Among 14 crystals that contain copper, one was sought with a maximum zone-centre phonon frequency without LO shift of 678 cm⁻¹, within 20 cm⁻¹. The HISS calculations, run in the unnamed plane-wave code, took one candidate at a time.

The table below shows the mean nearest-neighbour distance for every candidate, taken from earlier calculations.

```json
[
  {"candidate": "LaCuO2", "structure": "P6_3/mmc", "mean nearest-neighbour distance (Å)": 1.96},
  {"candidate": "CuPd", "structure": "CsCl type", "mean nearest-neighbour distance (Å)": 2.60},
  {"candidate": "Ga2Cu2Se3S", "structure": "C2", "mean nearest-neighbour distance (Å)": 2.34},
  {"candidate": "AlCu2BS4", "structure": "I-4", "mean nearest-neighbour distance (Å)": 2.07},
  {"candidate": "Sr2NiCuAs2", "structure": "P-6m2", "mean nearest-neighbour distance (Å)": 2.67},
  {"candidate": "AlCuS2", "structure": "I-42d", "mean nearest-neighbour distance (Å)": 2.27},
  {"candidate": "Al2CuIr", "structure": "Heusler", "mean nearest-neighbour distance (Å)": 2.58},
  {"candidate": "MnAlCu2", "structure": "Heusler", "mean nearest-neighbour distance (Å)": 2.61},
  {"candidate": "Sr2NiCuSb2", "structure": "P-6m2", "mean nearest-neighbour distance (Å)": 2.83},
  {"candidate": "GaCuSe2", "structure": "I-42d", "mean nearest-neighbour distance (Å)": 2.41},
  {"candidate": "Cu2Ir", "structure": "CdI2 type", "mean nearest-neighbour distance (Å)": 2.58},
  {"candidate": "Y3Zn2Cu", "structure": "P4/mmm", "mean nearest-neighbour distance (Å)": 3.06},
  {"candidate": "Cu3Sn", "structure": "Pmmn", "mean nearest-neighbour distance (Å)": 2.66},
  {"candidate": "Cu2Ru", "structure": "CdI2 type", "mean nearest-neighbour distance (Å)": 2.58}
]
```

For crystals that contain copper, earlier results suggested that a larger mean nearest-neighbour distance usually meant a lower maximum zone-centre phonon frequency without LO shift, so the search followed that lead.

AlCuS2 was calculated first. Its maximum zone-centre phonon frequency without LO shift came to 455 cm⁻¹. That was too low, so the next candidate had a smaller mean nearest-neighbour distance: LaCuO2, with 1.96 Å. It gave 724 cm⁻¹. Joining the last two results with a straight line suggested a mean nearest-neighbour distance near 2.01 Å. AlCu2BS4, at 2.07 Å, was the nearest remaining choice and gave 665 cm⁻¹. This was the crystal in question, since its value lay within the tolerance of the target.